Calculations with r2SCAN in VASP are used to find out which pressure brings the density of Rb2KNb3O9 (P3m1) to 5.64 g/cm³, to within 0.02 g/cm³. Calculations can only be carried out at the following settings: 0, 3, 6 and 12 GPa.

A first run is made at 0 GPa, and it gives 5.20 g/cm³. At this stage the value is too low. Since pressure raises the density, the search moved to 6 GPa, and the calculation there gave 5.45 g/cm³. Drawing a straight line through the last two results puts the target at about 10.6 GPa. The closest available setting is 12 GPa, and there the value is 5.64 g/cm³. This is within the tolerance of the target, so the search ends here.